# Data on ZrTiO4 (Cmmm): in-plane stress versus biaxial strain in the (001) plane

This section follows a search for the biaxial strain in the (001) plane that brings the in-plane stress of ZrTiO4 (Cmmm) to 6.05 GPa, with a tolerance of 0.70 GPa, based on PBE runs in VASP 6.6.1. Runs are available at -2, -1, +1 and +2 % and at no other settings, which means the setting in question can only be one of these.

At +1 %, the first value obtained is 3.18 GPa. It is known that more stretching needs more tensile stress. With the current value too low, this pointed the search toward +2 %, and the run there gave 6.09 GPa. This satisfies the tolerance, and the search is complete.